The question is at which strain along [0001] under uniaxial stress the density of W3Mo4 (R3m) reaches 14.353 g/cm³, within 0.005 g/cm³. I answered it with calculations using PET-OMAD-S in UPET. The available runs are at -0.75, 0, +0.75 and +1.5 %, and computing at any other setting was not possible.

I began at 0 % and got 14.318 g/cm³.

So far the result is too low, and stretching a crystal usually lowers its density. That points to -0.75 %, and running it gave 14.351 g/cm³.

Close enough: the result is within tolerance, and two runs were needed in total.